This search asks at which biaxial strain in the (010) plane Mn2FeNi4Pt (Pmm2) reaches an in-plane stress of 3.633 GPa, within 0.800 GPa. VASP with PBEsol supplies the values. The available runs use -3, -1.5, +1.5 and +3 %, and nothing lies in between.

A first run at +3 % returns 5.911 GPa. The current result is too high. Since more stretching needs more tensile stress, the next run moves to −1.5 %, which gives −4.400 GPa.

From a straight line through the last two points, the target lies at about +2.0 %. The nearest setting, +1.5 %, gives 3.411 GPa. That is close enough to the target of 3.633 GPa, and the search ends here.